For Ni2AsPSe6 (Cm), we search for the biaxial strain in the (001) plane that brings the density to 5.800 g/cm³, within 0.010 g/cm³. Each run uses rev-vdW-DF2 in VASP. The available runs use -3.6, -2.4, -1.2 and 0 %, and nothing lies in between.

The search begins at 0 %, which gives 5.528 g/cm³. The current result is too low. Since stretching a crystal usually lowers its density, the next run moves to -1.2 %, which gives 5.614 g/cm³. Drawing a straight line through the last two results, we expect the target at about -3.8 %. The closest setting we can use is -3.6 %, which yields 5.801 g/cm³. With this value inside the tolerance, no further run is needed.